## Search over biaxial strain in the (001) plane for a set volume per atom in Nb2Se3 (P2_1/m)

Target: a volume per atom of 20.208 Å³ for Nb2Se3 (P2_1/m), within 0.020 Å³. The setting varied is biaxial strain in the (001) plane, and each run uses r2SCAN in VASP 6.6.1. Runs can be performed only at -1.5, -1, -0.5 and 0 %.

The first run, at 0 %, gives 20.602 Å³.

Because stretching a crystal usually gives it more volume, a value that is too high points towards -1 %. That setting yields 20.337 Å³.

By a linear estimate the target lies at about -1.49 %. The nearest setting is -1.5 %, and it returns 20.212 Å³.

That is close enough to 20.208 Å³, and the search finishes here.